**Screening crystals that contain tantalum for a chosen density of states near the Fermi level**

In this example we search 10 crystals that contain tantalum for a density of states near the Fermi level of 0.87 states/eV per atom, allowing 0.02 states/eV per atom, and we calculate the density of states near the Fermi level of one candidate at a time with LDA in Elk. The geometries entering these calculations come from a prior relaxation with PBE. The mean atomic mass of each candidate is known beforehand and is listed below.

\begin{tabular}{lr}
\hline
candidate & mean atomic mass (u) \\
\hline
TaAs (P-62m) & 128 \\
TaNbN2 (P4/mmm) & 75 \\
TaGe (zinc blende) & 127 \\
TaNbC2 (P4/mmm) & 74 \\
TaSi2 (P6\_222) & 79 \\
Ta2W3N5 (P-6m2) & 98 \\
TaW (Cmmm) & 182 \\
TaN (P-62m) & 97 \\
TaCoIrRu (Pmmm) & 133 \\
TaIr3 (Cu3Au type) & 189 \\
\hline
\end{tabular}

Among crystals that contain tantalum, a higher mean atomic mass has mostly gone together with a higher density of states near the Fermi level in earlier results. We use this trend to decide which candidate to try next. For the first candidate, TaNbN2, the density of states near the Fermi level comes to 0.41 states/eV per atom. To raise the result, a candidate with a higher mean atomic mass is selected: TaCoIrRu (133 u), giving 0.87 states/eV per atom. That falls within the tolerance, so the search ends here with this crystal after two runs.